### Finding the share of As replaced by Sb that gives ZnSiAs2 (I-42d) the volume per atom we want

So, for ZnSiAs2 (I-42d): which share of As replaced by Sb brings its volume per atom to 26.539 Å³, to within 0.300 Å³? We'll work it out with LDA, using VASP. We can only run it at 0, 25, 50, 75 and 100 %, so those are the settings to pick from.

First try: 0 %, which gives 20.902 Å³. Here the first run already used the outermost setting and landed too low. With only one side left to try, we take 25 %, and the result is 22.229 Å³. We're getting closer, but we need to go further. At 50 % we get 23.657 Å³. Right direction, not enough. Next we try 75 %, further along, and get 25.044 Å³. That moved us toward the target but not all the way, so we push on to 100 %. It gives 26.556 Å³. This is close enough to 26.539 Å³, within the tolerance, so the search is done after five runs. Between the runs, exactly 26.539 Å³ would fall at approximately 99.7 %, by interpolation.

The table below lists every run described so far, in the order it was made.

```
share replaced (%)  volume per atom (Å³)
0                                 20.902
25                                22.229
50                                23.657
75                                25.044
100                               26.556
```